Which of 9 crystals that contain manganese has a density of 6.485 g/cm³, within 0.300 g/cm³? We answer this by calculating the density with PBE in Quantum ESPRESSO, one candidate after the other. The table below lists the mean atomic mass of each candidate, which is already known.

| candidate | structure | mean atomic mass (u) |
|---|---|---|
| MnCd3O4 | P4/mmm | 57 |
| MnCoPb | P6_3/mmc | 107 |
| Mn2HF | P-4m2 | 32 |
| MnCdS2 | I-42d | 58 |
| MnCoSb | half-Heusler | 79 |
| Mn2AlGa2 | Cmmm | 55 |
| MgMnO3 | cubic perovskite | 25 |
| MnFeNi5Pt | Pmmm | 75 |
| Mn2NiAg | P4/mmm | 69 |

The search is guided by a trend seen in earlier results for crystals that contain manganese. Those with a higher mean atomic mass mostly also have a higher density.

1. Our first calculation, for MnCd3O4, gives a density of 7.232 g/cm³.
2. The target lies below this result, so the search continues with Mn2AlGa2, which has a lower mean atomic mass of 55 u. It yields 6.412 g/cm³.

That settles it after two runs: this crystal is the one we were looking for.